## A crystal with the wanted effective electron mass among crystals that contain zirconium

The aim is to find, among 12 crystals that contain zirconium, one with an effective electron mass of 0.97 mₑ, within 0.03 mₑ. We calculate the effective electron mass for one candidate at a time with PBE+U in VASP 6.6.1.

The band gap of every candidate is already known from earlier calculations:

| candidate | band gap (eV) |
|---|---|
| Mg2ZrSiO6 (R3) | 4.650 |
| Zr2GeO6 (C222) | 4.414 |
| ZrTiPb2O6 (Fm-3m) | 2.506 |
| ZrTiGe2O6 (Fm-3m) | 1.594 |
| BaCaZrTiO6 (F-43m) | 2.593 |
| ZrTiSn2O6 (Fm-3m) | 1.810 |
| BaZrAl2O6 (R32) | 3.049 |
| BaMgZrTiO6 (F-43m) | 1.336 |
| ZrHf3O8 (Pm-3m) | 3.426 |
| BaZrTiSnO6 (F-43m) | 2.520 |
| Zr2TiSiO8 (I-4m2) | 3.723 |
| SrCaZr2O6 (P4/mmm) | 3.304 |

For crystals that contain zirconium, earlier results point to a rule: a larger band gap usually means a larger effective electron mass. That guides the choice of candidates.

Starting with SrCaZr2O6, we get 0.52 mₑ.

Since that is too low, we pick Zr2GeO6, whose band gap is larger at 4.414 eV. Its result is 0.74 mₑ.

Too low. We move to a larger band gap and try Mg2ZrSiO6 (4.650 eV), which gives 0.96 mₑ.

That fits, so the search stops with this crystal.